### The pressure at which NaInSe2 (R-3m) reaches a set mean nearest-neighbour distance

Runs with PBEsol in VASP are used to find the pressure at which NaInSe2 (R-3m) reaches a mean nearest-neighbour distance of 2.775 Å. A deviation of up to 0.006 Å is accepted. Calculations are available only at 0, 1, 2 and 4 GPa.

The search starts at 1 GPa. The result is 2.806 Å. A result that is too high calls for a change of setting. The change is chosen because pressure usually brings the atoms closer together. 4 GPa is taken next. It yields 2.763 Å. The results at 1 GPa and 4 GPa bracket the target. A run at 2 GPa lies between them. It yields 2.791 Å. The search ends without a match. The results for the adjacent settings 2 GPa and 4 GPa bracket the target of 2.775 Å. Both miss the tolerance. The nearer result is 2.763 Å, from 4 GPa. A straight line between them crosses the target at about 3.1 GPa.